The question addressed was which of 12 crystals of three elements attains a volume per atom of 9.72 Å³, within 0.50 Å³. The volume per atom was calculated successively for single candidates, using PW91 with GPAW 26.7.0. Known values of the mean atomic mass for the candidates are listed as follows.

| candidate | mean atomic mass (u) |
|---|---|
| CsAlO2 (Fd-3m) | 47.97 |
| CaMoO3 (cubic perovskite) | 36.80 |
| TiVC2 (P4/mmm) | 30.71 |
| Si2GeC (P-4m2) | 35.20 |
| Y2ZnCu (Heusler) | 76.68 |
| SrZnF4 (P4/mmm) | 38.17 |
| NaCrS2 (R-3m) | 34.78 |
| LiBC (P6_3/mmc) | 9.92 |
| HfTaC2 (P4/mmm) | 95.87 |
| LiGaO2 (R-3m) | 27.17 |
| Pb2TeSe (P4/mmm) | 155.24 |
| SrAl2Si2 (P-3m1) | 39.55 |

Earlier results for crystals of three elements show that those with a higher mean atomic mass mostly have a larger volume per atom. This is used to guide the choice of candidates.

The first candidate was SrAl2Si2, for which a volume per atom of 22.82 Å³ was obtained.

The value exceeds the target. Accordingly, LiBC, whose mean atomic mass is lower at 9.92 u, was calculated next and yielded 7.72 Å³.

A linear estimate from the last two results indicated a mean atomic mass of about 13.84 u. The nearest remaining candidate, LiGaO2 (27.17 u), yielded 9.29 Å³.

This crystal meets the tolerance and is recorded as the result of the search, which required three runs.